## Lattice parameter a of Cs2O (R-3m) as a function of pressure

Task: find the pressure at which Cs2O (R-3m) has a lattice parameter a of 3.996 Å, give or take 0.010 Å. Each run uses PET-OMAD-S in UPET. Calculations can be run at 0, 1.5, 3 and 4.5 GPa, and at no other setting.

To begin, we take 0 GPa. This yields 4.093 Å.
The result so far is too high. Physics gives a guide here: pressure usually shortens the lattice parameters. Following it, we choose 3 GPa and obtain 3.903 Å.
A linear estimate from the last two points puts the target near 1.5 GPa. We run at 1.5 GPa, the closest setting on offer, and get 3.993 Å.
This is within the tolerance, so the search ends.